# Which strain along [001] under uniaxial stress brings Ba2ZrSnO6 (P4/mmm) to the target volume per atom?

The aim is to find the strain along [001] under uniaxial stress at which Ba2ZrSnO6 (P4/mmm) reaches a volume per atom of 14.496 Å³, to within 0.020 Å³. We use rigid-ion Morse calculations, run in LAMMPS. Calculations are only available at the following settings: -1.5, 0, +1.5 and +3 %.

To begin with, we calculate at +1.5 % and get 14.552 Å³. With the value too high at this point, the physics helps: stretching a crystal usually gives it more volume. Following that, the next setting is 0 %, which gave 14.428 Å³. Between 0 % and +1.5 % the result crosses the target of 14.496 Å³, but there is no setting between them to try, and neither result is within the tolerance. The best we have is +1.5 %, at 14.552 Å³. A linear estimate puts the crossing near +0.8 %.